One at a time, 13 crystals that contain platinum are calculated with PBEsol in VASP 6.6.1 until one has a heat capacity at 300 K of 24.67 J/(K·mol of atoms), within 0.10 J/(K·mol of atoms). Earlier calculations give the mean nearest-neighbour distance of each candidate:

```
candidate	structure	mean nearest-neighbour distance (Å)
PtIr3	Cu3Au type	2.7249
ZnPt	P4/mmm	2.6528
CuPt3	Cu3Au type	2.7165
Al3PtRhRu	P4mm	2.5625
PtAs2	Pa-3	2.4512
Pt3Rh	Cu3Au type	2.7454
ZnPt6Sn	Fm-3m	2.7880
V3Pt	Pm-3n	2.4472
Ti2NiPtGe2	P-4m2	2.4661
PtRh3	Cu3Au type	2.6960
Al2CuPt	P-6m2	2.5732
Pt4TeS3	I-42m	2.3533
TiPtSi	half-Heusler	2.5286
```

For crystals that contain platinum, earlier results link a larger mean nearest-neighbour distance to a higher heat capacity at 300 K in most cases, which guides the choice of candidate.

First comes Pt4TeS3, which gives 22.46 J/(K·mol of atoms).

Too low. Moving to a larger mean nearest-neighbour distance, the next candidate is ZnPt (2.6528 Å), which yields 24.62 J/(K·mol of atoms).

This crystal is the one looked for, found after two runs.